The aim here is to find the pressure at which the lattice parameter c of GaIn4Sb5 (R3m) reaches 54.7129 Å, within 0.1000 Å. Calculations with PET-OMat-S in UPET 0.3.1 provide the answer. Because runs can only be performed at 0, 1.5, 3 and 6 GPa, the question comes down to choosing among these settings.

At 0 GPa, the opening run comes out at 56.8001 Å. So far the result is too high. Physics offers a guide here: pressure usually shortens the lattice parameters. Following that hint, the next run uses 1.5 GPa and yields 56.1619 Å. A straight line through the last two runs reaches the target at about 4.9 GPa. The nearest available setting is 6 GPa, which gives 54.6754 Å. This result is close enough to the target of 54.7129 Å, and the search stops.